# Locating the biaxial strain in the (001) plane at which AlGaN2O8 (C2) attains a prescribed minimum direct gap

The question here is at which biaxial strain in the (001) plane the minimum direct gap of AlGaN2O8 (C2) reaches 4.315 eV, within 0.008 eV, and calculations with PBE in VASP are used to answer it. It should be kept in mind that the available settings are restricted to -1.6, -0.8, 0, +0.8 and +1.6 %, and no calculation can be performed between or beyond them.

We begin at 0 %, where the calculation gives 4.239 eV. The value is below the target, and a single run leaves open which way to go. A further run is therefore made at +1.6 %, with the result 4.155 eV. A linear estimate from the last two results places the target at about −1.45 %, so the next run is made at −1.6 %, the closest setting available, and gives 4.311 eV. This lies within the tolerance, and the search ends here.